Runs with PBE in SIESTA search for the pressure that brings the volume per atom of Ge (P6_3/mmc) to 23.49 Å³, within 0.10 Å³. Runs are possible only at 0, 1.5, 3 and 6 GPa.

A first calculation at 0 GPa returns 24.58 Å³. Current value: too high. It is known that pressure lowers the volume per atom. Accordingly, 3 GPa comes next and gives 23.42 Å³. That is within the tolerance of the target, so the search ends. By interpolation between runs, about 2.82 GPa would give exactly 23.49 Å³.